At which pressure does the lattice parameter a of LuYAl2O6 (P-3m1) reach 3.292 Å, within 0.005 Å? I answer this question with PBEsol calculations in VASP. The settings at which I am able to carry out runs are 0, 5, 10 and 20 GPa.

I begin at 0 GPa, which gives 3.397 Å.

My result is too high at this point. Since pressure usually shortens the lattice parameters, the next setting should be 5 GPa. It gives 3.367 Å.

A linear estimate based on the last two runs gives about 17.5 GPa. Since 20 GPa is the nearest setting available, I run it and find 3.293 Å.

With this I have reached 3.292 Å within the tolerance, after three runs in all.